Calculations with PET-OMat-S in UPET 0.3.1 are used to find which of 9 crystals that contain gallium has a shear modulus of 43.27 GPa. Candidates are taken one by one, and a deviation of up to 2.00 GPa is accepted.

The mean nearest-neighbour distance of each candidate is known from earlier calculations:

```
candidate          mean nearest-neighbour distance (Å)
AlGa2In3P6 (P31m)                               2.4321
GaIn2N3 (Cmc2_1)                                2.0745
Sr2TaGaO6 (Fm-3m)                               2.1588
ScGaInN3 (C2/c)                                 2.1886
Al3Ga2As5 (R3m)                                 2.4850
NbMnGa2 (Pmn2_1)                                2.6640
GaRu3 (I4/mmm)                                  2.6500
TiGa5Cu2 (I4/mmm)                               2.6773
AlGaInN3 (P4mm)                                 2.0144
```

Previous results for crystals that contain gallium suggest a link: a larger mean nearest-neighbour distance mostly comes with a lower shear modulus. The choice of candidates follows this.

The first candidate is ScGaInN3. Its shear modulus comes out as 103.60 GPa. The result is above the target. A crystal with a larger mean nearest-neighbour distance is next, TiGa5Cu2 at 2.6773 Å, and it gives 33.06 GPa. A linear estimate through the last two points gives a mean nearest-neighbour distance of about 2.6066 Å. The nearest candidate still untried is GaRu3, at 2.6500 Å, and it gives 66.71 GPa. That is too high, so the next candidate has a larger mean nearest-neighbour distance: NbMnGa2, with 2.6640 Å. It gives 43.56 GPa. That settles it: this is the crystal that was looked for.